The task is to pick out, from 14 crystals of space group P4mm, a crystal whose Debye temperature is 453 K within 10 K. Each candidate is calculated in turn with SevenNet-0, using SevenNet 0.13.0. Below, each candidate is listed with its mean atomic mass, which was known beforehand.

```
candidate    mean atomic mass (u)
Al2CuPtRu2                  85.79
Co3Ni3Ru2                   69.38
Co2Cu4PtRu                  83.53
FeCo2Ni                     58.10
MnFeNiPd                    68.97
Fe2Co3Ni3                   58.07
Co2Cu4PdPt                  84.19
Nb2Cr2CN                    52.64
Mn2Fe3Ni4Pd                 61.86
ScTaMnCo                    84.94
ReMoO6                      47.27
HfTi3CN3                    47.02
TaAlCoNi                    81.39
HfW2MoN2                   111.69
```

For crystals of space group P4mm, earlier results suggest that the mean atomic mass and the Debye temperature mostly move in opposite directions: a higher mean atomic mass tends to mean a lower Debye temperature. I chose the candidates with this in mind.

Starting with MnFeNiPd, the result was 329 K. Too low, so the search moved to a lower mean atomic mass. The next candidate, ReMoO6 with 47.27 u, gave 510 K. The linear estimate from the last two results is a mean atomic mass of about 54.10 u. The remaining candidate nearest to that is Nb2Cr2CN, at 52.64 u, and it gave 458 K. Since that is close enough to 453 K, this crystal is the one the search was meant to find, and the search ends after three runs.